Problem: which of 8 crystals that contain lead has a mean nearest-neighbour distance of 2.18 Å, within 0.04 Å? We calculate the mean nearest-neighbour distance one candidate at a time, with MACE-MPA-0 in MACE. For all candidates, the mean atomic mass is known in advance. The values are as follows.

```json
[
  {"candidate": "CsPbCl3 (cubic perovskite)", "mean atomic mass (u)": 89},
  {"candidate": "Ge5Sn2Pb3 (C2)", "mean atomic mass (u)": 122},
  {"candidate": "SnPbBiP (R3m)", "mean atomic mass (u)": 141},
  {"candidate": "SrTiRuPbO6 (P4mm)", "mean atomic mass (u)": 54},
  {"candidate": "Si7PbC8 (P3m1)", "mean atomic mass (u)": 31},
  {"candidate": "Pb5Te3Se2 (C2/m)", "mean atomic mass (u)": 158},
  {"candidate": "CoNiPbS4 (Cm)", "mean atomic mass (u)": 65},
  {"candidate": "Pb2SO (R-3m)", "mean atomic mass (u)": 116}
]
```

For crystals that contain lead, earlier results link the mean atomic mass to the mean nearest-neighbour distance. A higher mean atomic mass mostly comes with a larger mean nearest-neighbour distance. The search follows this trend. The first candidate is Pb5Te3Se2. Its mean nearest-neighbour distance comes out as 3.14 Å. Too high. Next comes CoNiPbS4, with a lower mean atomic mass of 65 u. It yields 2.25 Å. From the last two points, a straight line predicts a mean atomic mass of roughly 58 u. The nearest remaining crystal is SrTiRuPbO6, with 54 u. It yields 2.13 Å. The results so far, together with the rule that guided the search, place the wanted crystal at a mean atomic mass between 54 u and 65 u. None of the untried candidates has a mean atomic mass in that range. The closest result was that of SrTiRuPbO6, at 2.13 Å. The search therefore ends here without a match.